### Dependence of the electron affinity of MoS2 (single layer) on the strain along a shortest lattice vector under uniaxial stress

The aim is to find the strain along a shortest lattice vector under uniaxial stress at which the electron affinity of MoS2 (single layer) reaches 4.285 eV, within 0.010 eV. Calculations with PBE+SOC in GPAW 26.7.0 are used to answer this. The atomic positions and cell shapes were optimized in advance with another method, PBE. Calculations are available only at the settings -2, -1, 0, +1 and +2 %.

The first run, at 0 %, gives 4.315 eV. The first result exceeds the target. To learn which way the value changes, a second run is made at +1 %, and it yields 4.373 eV.

The change went the wrong way. A calculation on the other side, at −1 %, yields 4.251 eV. Although the target of 4.285 eV lies between the results for −1 % and 0 %, which are adjacent settings, neither result is within the tolerance. Of the two, 0 % comes closest, giving 4.315 eV. Interpolating linearly between them, the target would be reached at about −0.5 %.